To find which of 14 crystals that contain sulfur reaches a minimum direct gap of 0.7 eV within 0.1 eV, candidates are calculated in turn with PBE in SIESTA 5.4.2.

For each candidate, the formation energy has been computed before. The following table lists these values.

<table>
<tr><th>candidate</th><th>formation energy (eV/atom)</th></tr>
<tr><td>Zr3HfS8 (I-42m)</td><td>-1.45</td></tr>
<tr><td>Zn5Cd3S8 (P3m1)</td><td>-0.82</td></tr>
<tr><td>CdPb3S4 (R-3m)</td><td>-0.60</td></tr>
<tr><td>Pb5Te4S (I4/mmm)</td><td>-0.44</td></tr>
<tr><td>MgCdSeS (Pmm2)</td><td>-1.00</td></tr>
<tr><td>SrMgS2 (R-3m)</td><td>-1.86</td></tr>
<tr><td>Zn6TeS5 (Cm)</td><td>-0.70</td></tr>
<tr><td>KLiS (P6_3/mmc)</td><td>-1.27</td></tr>
<tr><td>BaLa3Sb3S (P-6m2)</td><td>-1.26</td></tr>
<tr><td>SrAgAsS3 (Cc)</td><td>-0.84</td></tr>
<tr><td>Mg2Zn4SeS5 (P3m1)</td><td>-1.05</td></tr>
<tr><td>Li3NbS4 (P-43m)</td><td>-1.27</td></tr>
<tr><td>BaHgS2 (R-3m)</td><td>-1.22</td></tr>
<tr><td>Ag2S (Cmcm)</td><td>-0.05</td></tr>
</table>

In earlier results for crystals that contain sulfur, candidates with a higher formation energy have mostly had a smaller minimum direct gap. This is used here to narrow the choice.

Starting with Zn5Cd3S8, we obtain 1.4 eV.

The value is above the target. The next candidate therefore has a higher formation energy: Pb5Te4S, at -0.44 eV/atom, gives 0.5 eV.

A straight line through the last two results puts the target at a formation energy of about -0.52 eV/atom. Of the candidates left, CdPb3S4 (-0.60 eV/atom) comes nearest, and it gave 0.8 eV.

The result falls within the tolerance, so this crystal is the one sought, found after three runs.